**Search over biaxial strain in the (11-20) plane for a target density of Mg3Zn4O7 (R3m)**

The question addressed is at which biaxial strain in the (11-20) plane the density of Mg3Zn4O7 (R3m) reaches 4.426 g/cm³, within 0.007 g/cm³. This is answered by rigid-ion Morse calculations in LAMMPS. For this question, results can be obtained at -1, 0, +1 and +2 % only.

A first run was made at 0 %, giving 4.470 g/cm³.

The result so far is too high. Given that stretching a crystal usually lowers its density, the appropriate next setting is +1 %, and the value obtained with it is 4.424 g/cm³.

The tolerance is met, so the search is ended here.

From interpolation between the runs, exactly 4.426 g/cm³ is estimated to occur at about +0.96 %.